For BaLi4MgSi2 (Pmm2), a volume per atom of 20.74 Å³ is wanted, with a tolerance of 0.06 Å³. The biaxial strain in the (100) plane is changed from run to run, and the volume per atom is calculated each time with r2SCAN in VASP 6.6.1. Runs are restricted to a fixed set of settings, namely -3.6, -2.4, -1.2 and 0 %.

First, the calculation is run at 0 %, giving 21.10 Å³. So far the result is too high. It is known that stretching a crystal usually gives it more volume. Accordingly, −2.4 % is tried next, and 20.30 Å³ is obtained. If a straight line is drawn through the last two results, the target is reached at about −1.1 %. The run is made at the nearest available setting, −1.2 %, and gives 20.71 Å³. The difference from the target, 20.74 Å³, is now within the tolerance, so the search can be ended.